At what strain along [110] under uniaxial stress does the volume per atom of Ba2NbRuO6 (P4/mmm) come to 14.089 Å³, within 0.006 Å³? This is settled by calculations with CHGNet 0.3.0 in the chgnet package. Calculations are available only at 0, +1, +2 and +3 %.

At +2 %, the first run yields 14.051 Å³. It is known that stretching a crystal usually gives it more volume. As the current value is too low, the next run uses +3 % and gives 14.085 Å³. With this value inside the tolerance, no further runs are needed.